The minimum optical phonon frequency of TiSi (Cmmm) should come to 152 cm⁻¹, within 1 cm⁻¹. The strain along [010] under uniaxial stress that achieves this is sought with PBEsol in SIESTA 5.4.2. At -1, 0, +1 and +2 % a run is possible, and at no other setting.

A first calculation at +1 % returns 135 cm⁻¹. The value falls short of the target. To find the direction, a second run is made at 0 %. Result: 141 cm⁻¹. The last two results, joined by a straight line, point to about -1.8 %. At -1 %, the closest setting, the value is 153 cm⁻¹. This lies within the tolerance. Done in three runs.

All runs described above are listed below in the order they were made.

| strain (%) | min. optical phonon at Γ (cm⁻¹) |
|---|---|
| 1 | 135 |
| 0 | 141 |
| -1 | 153 |